Here is how I looked for the strain along [1-100] under uniaxial stress that brings the volume per atom of TiSn3SeS7 (P3m1) to 21.96 Å³, within 0.01 Å³. All runs used PET-OMat-S+D3(BJ) in UPET. Only -2.4, -1.6, -0.8 and 0 % are available as settings for these runs.

First I tried 0 % and got 22.08 Å³. With the current value too high, and given that stretching a crystal usually gives it more volume, the sensible next step was -0.8 %. It produced 22.00 Å³. Since the last step moved toward the target without reaching it, I continued to -1.6 % and got 21.94 Å³. Neither of the adjacent settings -1.6 % and -0.8 % gets within the tolerance, although 21.96 Å³ lies between what they give. The best of them is -1.6 %, with 21.94 Å³. By linear interpolation the target would be reached at about -1.33 %, which is not one of the available settings.